Runs at different values of the strain along [001] under uniaxial stress were performed with PET-OMat-S in UPET in order to bring the uniaxial stress of ZrTi3O8 (C222) to 4.11 GPa, within 0.40 GPa. Only the settings -3, -1.5, +1.5 and +3 % could be sampled in the runs.

At -3 %, a value of -4.14 GPa is obtained. The last value was found to be too low. This points to the side of -1.5 %, because more stretching needs more tensile stress, and a value of -2.12 GPa was obtained with that setting. The straight line through the two latest values crosses the target at roughly +3.1 %. Accordingly, +3 % is chosen as the nearest available setting, and 4.38 GPa is obtained. The target value, 4.11 GPa, is thus reached within the tolerance, and the search was stopped.